Using UPET with PET-OMAD-S, a series of runs for NiBiO3 (R3c) was made to locate the biaxial strain in the (0001) plane that gives a mean nearest-neighbour distance of 2.0143 Å to within 0.0010 Å. At -1, -0.5, 0, +0.5 and +1 %, and at no other setting, runs could be performed.

The first run, at +0.5 %, gives 2.0196 Å. The value obtained so far is too high. Since stretching a crystal usually moves its atoms apart, the next run uses 0 %, which gives 2.0145 Å. The result meets the target of 2.0143 Å within the tolerance, which ends the search.